Finding the wanted maximum zone-centre phonon frequency without LO shift among crystals that contain silver

We search 12 crystals that contain silver for a maximum zone-centre phonon frequency without LO shift of 833.0 cm⁻¹, with a tolerance of 20.0 cm⁻¹. Candidates are calculated one by one using SevenNet-0 in SevenNet 0.13.0.

For each candidate the mean nearest-neighbour distance is already known from previous calculations, as shown below.

| candidate | structure | mean nearest-neighbour distance (Å) |
|---|---|---|
| Ti2Cu3Ag | P3m1 | 2.638 |
| LaAgTe2 | R-3m | 3.130 |
| InAgO | half-Heusler | 2.516 |
| LiAgO | half-Heusler | 2.351 |
| Ag6Si2B | P-62m | 2.545 |
| AlNiAgRu | F-43m | 2.643 |
| AgRh2Ru | P3m1 | 2.698 |
| LiBeAgS2 | I-4m2 | 2.385 |
| CoCu6Ag | P4/mmm | 2.541 |
| NaTa2AgO6 | Amm2 | 2.151 |
| Ta2Cu3Ag | P3m1 | 2.704 |
| TaCo2Ag | P4/mmm | 2.651 |

Within crystals that contain silver, earlier results show that the maximum zone-centre phonon frequency without LO shift is mostly lower when the mean nearest-neighbour distance is larger. Candidates are chosen with this in mind.

The search begins with InAgO, which gives 129.9 cm⁻¹.

We need a higher value and therefore a smaller mean nearest-neighbour distance. The next candidate, NaTa2AgO6 (2.151 Å), yields 833.2 cm⁻¹.

The search ends with this crystal, which meets the target after two runs.